At which biaxial strain in the (001) plane does the mean nearest-neighbour distance of WSi2 (I4/mmm) reach 2.615 Å, within 0.001 Å? Calculations with PBE in VASP can answer this. Runs were possible at a fixed set of settings only. These were -0.5, 0, +0.5 and +1 %.

The search begins at 0 %, with a result of 2.613 Å. The result is below the target. We need a second point to learn the direction. At +1 %, we get 2.604 Å. This made things worse. A run on the other side, at -0.5 %, gives 2.615 Å. That is within the tolerance, and the search ends.